This workflow searches 12 crystals with the Heusler structure for a lattice parameter a of 6.284 Å, accepting results within 0.030 Å. Each candidate is calculated in turn with rSCAN in VASP 6.6.1. The table below gives the known mean atomic mass of every candidate.

| candidate | mean atomic mass (u) |
|---|---|
| Au2PdSn | 154.8 |
| MgCdAg2 | 88.1 |
| MgScAg2 | 71.3 |
| LiAlAg2 | 62.4 |
| Al2NiRh | 53.9 |
| MgScAu2 | 115.8 |
| MgScCu2 | 49.1 |
| MgZnAg2 | 76.4 |
| Ni2PdSn | 85.6 |
| Mg2PdPt | 87.5 |
| NiAu2Sn | 142.8 |
| LiAl2Rh | 41.0 |

In earlier results for crystals with the Heusler structure, crystals whose mean atomic mass is higher mostly have a lattice parameter a that is larger as well. This trend steers the search.

For the first candidate, Al2NiRh, the result is 5.863 Å.

Since the value is too low, MgScAu2 is tried next because of its higher mean atomic mass of 115.8 u. Its result is 6.651 Å.

Linear estimate for the mean atomic mass at the target: about 87.0 u. Nearest remaining candidate: Mg2PdPt, at 87.5 u, giving 6.285 Å.

This is the crystal the search was looking for, so it ends here.